Which of the point defects in crystals that contain oxygen came closest to the wanted change in volume per atom

In this example we had 16 point defects in crystals that contain oxygen and wanted to find one with a change in volume per atom of 2.922 %, within 0.200 %. We calculated the change in volume per atom with PBEsol in the unnamed code, one candidate at a time.

The following table shows the distance to the site's neighbours for each candidate, taken from earlier calculations.

| candidate | crystal structure | defect | mean distance to neighbours (Å) |
|---|---|---|---|
| Ba2ZrHfO6 | P4/mmm | Sc-doped, cell of 40 atoms | 2.103 |
| VAg3O4 | C2/c | Cl-doped, cell of 32 atoms | 2.258 |
| InBiO3 | R3c | Ga-doped, cell of 40 atoms | 2.052 |
| Ga3InCu4O8 | P2/m | Hg-doped, cell of 32 atoms | 2.100 |
| SrSO3 | P2_1/m | Se-doped, cell of 30 atoms | 1.709 |
| Ba2Nb5O9 | P4/mmm | F-doped, cell of 32 atoms | 2.210 |
| ScAl3O6 | R3 | N-doped, cell of 40 atoms | 2.026 |
| CdO | rock salt | Bi-doped, cell of 32 atoms | 2.381 |
| Mg3Nb6O11 | P-3m1 | P-doped, cell of 40 atoms | 2.421 |
| AlGa2InO6 | R3 | Hg-doped, cell of 40 atoms | 2.227 |
| Y2Si2O7 | P2_1/m | Sb-doped, cell of 44 atoms | 1.972 |
| MgTiGeO5 | Amm2 | Cu-doped, cell of 48 atoms | 2.138 |
| MgZnGe2O6 | R3 | In-doped, cell of 40 atoms | 2.103 |
| LiNbO3 | R3c | Br-doped, cell of 40 atoms | 2.520 |
| ZrO2 | P2_1/c | Mn-doped, cell of 24 atoms | 2.089 |
| Mg2ZrO4 | I-42d | 3.12% N | 2.060 |

We used a trend seen in earlier results for point defects in crystals that contain oxygen: those with a larger distance to the site's neighbours mostly had a larger change in volume per atom. This guided which candidate we picked.

As the first candidate we took Ga-doped InBiO3. The result was -1.766 %.

Too low. We moved to a crystal with a larger distance to the site's neighbours and chose Br-doped LiNbO3, at 2.520 Å. Its result was 5.451 %.

A straight line through the last two results put the target at a distance to the site's neighbours of about 2.356 Å. Of the candidates left, Bi-doped CdO came nearest (2.381 Å), and it gave 2.518 %.

A straight line through the last two results gave about 2.400 Å for the distance to the site's neighbours we needed. The closest candidate still available was P-doped Mg3Nb6O11, at 2.421 Å, and it gave 2.843 %.

The value lay within the tolerance, so this crystal was the one, and the search was complete after four runs.